Using PBE in SIESTA 5.4.2, I search for the strain along [0001] under uniaxial stress at which the volume per atom of LiHO (R3m) equals 7.73 Å³, within 0.01 Å³. I can only run the calculation at the following settings: -4.5, -3, -1.5 and 0 %.

A run at 0 % comes first, and it yields 7.89 Å³. My result is too high at this point. Since stretching a crystal usually gives it more volume, the next setting should be −3 %. It gives 7.73 Å³. This result lies within the tolerance of the target value, so no further run is needed.